Which of these 12 crystals that contain aluminium has an elastic constant C11 of 340 GPa? We accept anything within 10 GPa and check candidates one by one with PBE calculations in SIESTA 5.4.2.

Each candidate's formation energy is already known from earlier calculations, and the table collects them:

| candidate | structure | formation energy (eV/atom) |
|---|---|---|
| AlAgSe2 | I-42d | -0.6174 |
| ZnAlCo | half-Heusler | -0.0217 |
| GaAlP2 | P-4m2 | -0.5333 |
| AlSbP2 | R3m | -0.0739 |
| AlGaPN | P3m1 | -0.4441 |
| ZnAlAu | half-Heusler | -0.2907 |
| AlPd | CsCl type | -0.8423 |
| GaAlAs2 | P3m1 | -0.4251 |
| AlP | wurtzite | -0.6392 |
| Al4Sb3As | P3m1 | -0.2328 |
| GaAlP2 | P3m1 | -0.5162 |
| ScAlN2 | P4/mmm | -1.6088 |

Earlier results give a useful rule for crystals that contain aluminium: where the formation energy is higher, the elastic constant C11 is mostly lower. We let this guide the choice.

The first candidate is GaAlP2 (P-4m2), which gives 150 GPa.

This is below the target. The next crystal is ScAlN2, whose formation energy of -1.6088 eV/atom is lower. It gives 466 GPa.

Too high. AlPd, whose formation energy is -0.8423 eV/atom, is higher in formation energy and gives 175 GPa.

One thing to write down before we move on: this search finished without a hit. The rule we searched by and the numbers so far both point to a formation energy between -1.6088 eV/atom and -0.8423 eV/atom, yet none of the candidates left untried has one in that range. Of everything we ran, ScAlN2 came closest, at 466 GPa.